Looking through crystals of space group Cc for a given minimum direct gap

We look among 10 crystals of space group Cc for one with a minimum direct gap of 0.82 eV, within 0.10 eV. The minimum direct gap is calculated with PBEsol in GPAW 26.7.0, one candidate after another.

The known values of the mean atomic mass for all candidates are collected in the table below.

| candidate | mean atomic mass (u) |
|---|---|
| Ga2SeS2 | 57 |
| Hf2N2O | 80 |
| VPO5 | 23 |
| TiSnO4 | 38 |
| SiGeO4 | 27 |
| GaSbSe3 | 86 |
| In2Ag2GeS6 | 65 |
| AlAuSeS | 84 |
| RbCdH2I3O | 75 |
| Hg4SiS6 | 93 |

The search is guided by a trend seen in earlier results for crystals of space group Cc, namely that those with a higher mean atomic mass mostly have a smaller minimum direct gap.

The first candidate is SiGeO4. Its minimum direct gap is 4.40 eV.

To bring the value down, the next candidate is Hg4SiS6, with a higher mean atomic mass, namely 93 u. Its result is 0.42 eV.

Drawing a straight line through the last two results, we expect the target near a mean atomic mass of 86 u. The closest remaining candidate is GaSbSe3 (86 u), which yields 0.85 eV.

The result agrees with the target within the tolerance, so the search ends with this crystal.